The target is a band gap of 5.33 eV, with a tolerance of 0.07 eV, and the candidates are 11 crystals that contain copper. Their band gap is calculated one by one with M06-2X in VASP. The crystal structures used here had been relaxed beforehand with r2SCAN.

For all candidates the mean atomic mass is available in advance, as shown below.

| candidate | mean atomic mass (u) |
|---|---|
| Cu2HgSnTe4 (Ama2) | 119.60 |
| Cu2HgSnTe4 (Aem2) | 119.60 |
| Zn2GaCuTe4 (I-42m) | 96.80 |
| Al2CuAuS4 (I-4) | 55.34 |
| In4CuAgAs2Te4 (C222) | 107.58 |
| Cu2HgSnTe4 (Fmm2) | 119.60 |
| Cu2HgSnTe4 (C2) | 119.60 |
| In2CuAuS4 (I-4) | 77.30 |
| In2CuAsTe2 (I-4m2) | 103.88 |
| Ca2GaCuTe4 (I-42m) | 90.48 |
| Ga2CuAuS4 (I-4) | 66.03 |

For crystals that contain copper, it is known from earlier results that the mean atomic mass and the band gap mostly move in opposite directions: those with a higher mean atomic mass tend to have a smaller band gap. This served as a guide in choosing.

Starting with In2CuAsTe2, the calculated band gap is 3.12 eV.

As this is below the target, the next candidate is Al2CuAuS4, whose mean atomic mass of 55.34 u is lower. Its calculation yields 5.35 eV.

This crystal is therefore the one that was sought, found after two runs.